**Screening crystals of three elements by density**

The aim is to find, among 14 crystals of three elements, a crystal whose density is 10.954 g/cm³ within 0.400 g/cm³. We use PBE in Quantum ESPRESSO and calculate one candidate at a time. We already know the mean atomic mass of all candidates. It is listed here.

| candidate | structure | mean atomic mass (u) |
|---|---|---|
| HfSi5N8 | I-4 | 30.78 |
| ZrTiSi2 | Pmm2 | 48.82 |
| MnPtP | P-62m | 93.66 |
| KCdSb | P4/nmm | 91.09 |
| Pt2SiGe | P2_1/m | 122.72 |
| CaZnCd | Ima2 | 72.62 |
| Si5P6O25 | R-3 | 20.17 |
| Ti2TaN3 | P-6m2 | 53.12 |
| HfMo2N3 | P-3m1 | 68.74 |
| ScTaO4 | I-4m2 | 48.32 |
| Ca3MgF8 | Immm | 24.71 |
| MoTeO6 | P4/mmm | 39.94 |
| La2SbP | P4/mmm | 107.64 |
| TaMoN2 | P-6m2 | 76.23 |

Among crystals of three elements, a higher mean atomic mass has in earlier results mostly gone with a higher density, and we use this to pick the next candidate. We start with Ca3MgF8, which gives 2.727 g/cm³. Since the value is too low, we move to MnPtP, which has a higher mean atomic mass (93.66 u). The result is 10.861 g/cm³. This is the crystal we were after, which ends the search after two runs.